### Finding the pressure that gives CdCu4HgSn2Te8 (Amm2) the wanted lattice parameter a

The goal is a lattice parameter a of 8.531 Å for CdCu4HgSn2Te8 (Amm2), with a tolerance of 0.030 Å, and the setting we vary is the pressure. Each run is a PBEsol calculation in VASP. The set of possible runs is limited to 0, 2, 4 and 8 GPa.

Our first setting is 0 GPa, and it gives 8.784 Å.
The value so far is too high. We know that pressure usually shortens the lattice parameters, so the next setting should lie on the side that corrects this. That points to 2 GPa, which gives 8.677 Å.
Using a straight line through the two latest runs, we'd expect the target at about 4.7 GPa. We run the nearest setting, 4 GPa, and get 8.583 Å.
We moved in the right direction but fell short, so the next run is further on, at 8 GPa, giving 8.441 Å.
Neither 4 GPa nor 8 GPa gives a result within the tolerance of the goal, even though 8.531 Å lies between them and they are neighbours. The closer one is 4 GPa, which gives 8.583 Å. Interpolating linearly between the two results, we would expect to reach the target at about 5.5 GPa.